# In search of the right biaxial strain in the (100) plane: the Fermi velocity of TaCo2Rh (P4/mmm)

Calculations with revTPSS, performed in VASP, are used to locate the biaxial strain in the (100) plane at which TaCo2Rh (P4/mmm) has a Fermi velocity of 3.15 ×10⁵ m/s, within 0.01 ×10⁵ m/s. All structures entered the calculations already relaxed, the relaxation having been done with r2SCAN. Calculations are available only at the following settings: -3, -2, -1 and 0 %.

The first run, at 0 %, gives 3.31 ×10⁵ m/s. With the extreme setting of the first run giving too high a result, every remaining candidate lay on a single side of it. Of these, -2 % was tried next, and the calculation returned 3.24 ×10⁵ m/s. That moved in the right direction, though not sufficiently. Continuing to -3 % yields 3.15 ×10⁵ m/s. With this result inside the tolerance, the search is complete after three runs.